Calculations with PBE in CP2K 2026.2 search 11 films that contain arsenic for a work function of 4.17 eV, within 0.04 eV. One candidate is calculated at a time.

Earlier calculations give the mean nearest-neighbour distance of each candidate. The table below lists them.

| candidate | crystal structure | film | mean nearest-neighbour distance (Å) |
|---|---|---|---|
| LaIr2As2(100) | P4/nmm | 6.5 Å | 2.609 |
| Ge2As3P5(11-20) | – | 9 Å, Ge at the surface | 2.409 |
| TaNbAsP(010) | Imm2 | 10.2 Å | 2.537 |
| BaRu2As2(101) | I4/mmm | 7.9 Å | 2.633 |
| CaNi2As2(100) | I4/mmm | 4.1 Å | 2.406 |
| LaNi2As2(100) | P4/nmm | 6.4 Å | 2.513 |
| GaAlAs2(110) | P4/mmm | 5.4 Å | 2.567 |
| Ba3Zn6Bi2As4(101) | – | 12 Å, Bi at the surface | 2.731 |
| TaAs(110) | I4_1md | 3.6 Å | 2.573 |
| CrAs(010) | – | 7 Å, As at the surface | 2.480 |
| Ta5Ge6As4(0001) | – | 11 Å, As at the surface | 2.657 |

Earlier results for films that contain arsenic show that those with a larger mean nearest-neighbour distance mostly have a smaller work function. This trend guided the choice of candidates. First, GaAlAs2(110) is tried. It gives a work function of 5.01 eV. This is too high. A crystal with a larger mean nearest-neighbour distance is next. This is Ba3Zn6Bi2As4(101), with a mean nearest-neighbour distance of 2.731 Å. It gives 3.66 eV. A straight line through the two latest results points to a mean nearest-neighbour distance near 2.669 Å. Ta5Ge6As4(0001) has a mean nearest-neighbour distance of 2.657 Å, the closest among those left. The result is 4.43 eV. Of the values computed in three runs, the one for Ta5Ge6As4(0001) (4.43 eV) came closest. By those results and the search rule, the wanted crystal should have a mean nearest-neighbour distance between 2.657 Å and 2.731 Å. No untried candidate falls there, so the search ends without a result.